Search over biaxial strain in the (100) plane for a given in-plane stress of Cd3PbSe2S2 (Cm)

The aim of this series of runs is to find the biaxial strain in the (100) plane at which the in-plane stress of Cd3PbSe2S2 (Cm) reaches −0.418 GPa, within 0.040 GPa. Each run is a PBEsol calculation in VASP. Runs can be carried out at -2, -1, +1 and +2 % and at no other settings.

Starting at −2 %, the value obtained is −0.485 GPa.

The value so far was too low, and since more stretching needs more tensile stress, the search moved to −1 %, which gave −0.390 GPa.

With −0.390 GPa at −1 %, the target is met, after two runs in total.

The interpolated setting for exactly −0.418 GPa lies at about −1.29 %.